We look for the share of Fe replaced by Mn that brings the formation energy of Fe4Ni7Pt5 (Cmm2) to -0.203 eV/atom, within 0.003 eV/atom, using PBEsol calculations in the unnamed plane-wave code. The accessible settings are limited to 0, 25, 50, 75 and 100 %.

The first run, at 0 %, gives -0.142 eV/atom. An extreme setting was tried first, and its value is too high. The search therefore moves to the remaining side, starting with 25 %, which yields -0.162 eV/atom. A linear estimate from the last two runs gives about 76 %. The next run uses the nearest setting, 75 %, and gives -0.193 eV/atom. By a straight line through the last two points, the target lies at about 91 %. 100 % is nearest and gives -0.202 eV/atom. That is within the tolerance. The search stops here, after four runs.